# Finding a target lattice parameter c for SiGe15 (Pm) by varying the pressure

Our question is simple to state: what pressure brings the lattice parameter c of SiGe15 (Pm) to 12.98 Å, to within 0.01 Å? Calculations with PET-MAD-S 1.6 in UPET 0.3.1 will tell us. Runs are available at 0, 1, 2 and 3 GPa and at no other settings.

We start at 0 GPa and get 13.16 Å. The result is too high, and pressure usually shortens the lattice parameters. Following that, we choose 1 GPa for the next run and obtain 13.10 Å. Drawing a straight line through the last two results, we expect the target near 3.0 GPa. We run at 3 GPa, the closest setting we can use, and get 12.98 Å. This lies within the tolerance, so we are done.